## Determination of the strain along [001] under uniaxial stress that gives MnFePt2 (I-4m2) the required mean nearest-neighbour distance

This section describes a search for the strain along [001] under uniaxial stress that brings the mean nearest-neighbour distance of MnFePt2 (I-4m2) to 2.701 Å, within 0.001 Å. All runs use MACE-MPA-0 in MACE. Calculations are available only at the following settings: -1.5, -1, -0.5 and 0 %.

Starting at 0 %, the value obtained is 2.690 Å.

At the extreme setting used first, the computed value is too low. The remaining settings lie on a single side, and -1 % is taken next. It gives 2.698 Å.

Fitting a straight line to the two most recent runs gives an estimate of about -1.38 %. The nearest setting that can be used is -1.5 %, where the result is 2.703 Å.

Since -1.5 % and -1 % are neighbours and their results fall on either side of 2.701 Å without meeting the tolerance, no further setting remains to be tried. Of the two, -1.5 % comes closest, with 2.703 Å. Interpolating linearly gives an estimate of about -1.30 %.